NiGe (Pnma): the strain along [001] under uniaxial stress that gives a chosen transverse strain

The question here is the strain along [001] under uniaxial stress at which the transverse strain of NiGe (Pnma) comes to -0.348 %, within 0.060 %. It is answered by calculations with LDA in CP2K 2026.2. Calculations can be done at -2, -1, +1 and +2 % and at no other setting.

The first value, obtained at -1 %, is 0.328 %.

It is known that a crystal that is stretched in one direction usually shrinks across it. With the current value too high, the search continues at +1 %, which yields -0.310 %.

With this value the target of -0.348 % is met, and no further run is needed.